This section determines the strain along [001] under uniaxial stress at which ZrHfTi2O8 (Pmm2) has a band gap of 2.036 eV, within 0.007 eV, using PBEsol in VASP 6.6.1. Only the following settings are available for the runs: 0, +1.2, +2.4 and +3.6 %.

Starting at +3.6 %, the calculation yields 2.184 eV. A value that is too high, from a first run at an extreme setting, leaves settings on one side only. Next in line was +2.4 %, which gave 2.136 eV. From a linear estimate through the last two runs, the target lies at about -0.1 %. The closest setting, 0 %, gives 2.039 eV. That is close enough to 2.036 eV, so the search stops after three runs.